Finding a target electron affinity among sheets that contain silicon

Which of 14 sheets that contain silicon has an electron affinity of 4.5 eV, within 0.1 eV? We calculate the electron affinity one candidate at a time with PBE in GPAW.

For each candidate, the table gives the mean nearest-neighbour distance known from earlier calculations.

```
candidate	mean nearest-neighbour distance (Å)
SiGeSn2Se4S4	2.47
SiGeAsP	2.35
Si5GeP6	2.29
Si3C5	1.59
SiF4	1.69
ZnSiBr6	2.46
SiGe5P6	2.35
Si2AsP	2.32
SiAs	2.38
Si3AsP2	2.31
SiS2	2.15
GeSiC2	1.81
SiGeSn2Se6S2	2.51
CrSiS3	2.23
```

Among sheets that contain silicon, a larger mean nearest-neighbour distance mostly goes with a larger electron affinity, according to earlier results. This guides our choice of candidates.

First we compute SiGe5P6 and find an electron affinity of 4.2 eV. Since the value is too low, we choose ZnSiBr6, with a larger mean nearest-neighbour distance of 2.46 Å, and obtain 4.5 eV. ZnSiBr6 yields 4.5 eV and meets the target. The search takes two runs.